An electron affinity of 0.67 eV, within 0.09 eV, is the target. The 12 candidates are films with (110) faces, and each is calculated individually with PBEsol+D3(BJ) in GPAW. Before these calculations, all structures were relaxed with PBEsol. The band gap of each candidate is known from earlier calculations. The following table lists these values.

| candidate | crystal structure | film | band gap (eV) |
|---|---|---|---|
| GaN(110) | zinc blende | 6.4 Å | 1.712 |
| Be3Te2O(110) | – | 12 Å, O at the surface | 0.677 |
| Cd2As2O7(110) | – | 11 Å, O at the surface | 1.891 |
| AlAgS2(110) | I-42d | 8.0 Å | 2.043 |
| AlAs(110) | – | 14 Å, As at the surface | 0.741 |
| AlN(110) | zinc blende | 10.8 Å | 2.591 |
| CaGeN2(110) | I-42d | 5.7 Å | 1.766 |
| InAs(110) | zinc blende | 6.5 Å | 0.386 |
| Sr2InPO6(110) | Fm-3m | 10.9 Å | 0.282 |
| Be3Te2S(110) | – | 12 Å, S at the surface | 2.219 |
| Na2HF(110) | P4/mmm | 9.4 Å | 3.676 |
| LiInSe2(110) | I-42d | 6.3 Å | 1.806 |

Within films with (110) faces, earlier results show a trend. Those whose band gap is larger mostly have an electron affinity that is smaller. This trend guides which candidate is taken next. The search starts with AlAs(110), which gives 4.61 eV. Since the result lies above the target, a crystal with a larger band gap is taken next: Na2HF(110), at 3.676 eV, which gives 0.69 eV. With this result, the target of 0.67 eV is met within the tolerance. The crystal sought has thus been found.